We sought the biaxial strain in the (001) plane at which the density of Ge2N2O (Cmc2_1) reached 4.454 g/cm³ to within 0.010 g/cm³, using PET-OMat-S calculations in UPET. The search was limited to the settings for which runs were possible, namely -1.6, -0.8, 0, +0.8 and +1.6 %.

We started at 0 %, which gave 4.398 g/cm³. -0.8 % came next and gave 4.460 g/cm³. It was chosen because the value had been too low and stretching a crystal usually lowers its density. This was within the tolerance, and the search ended after two runs.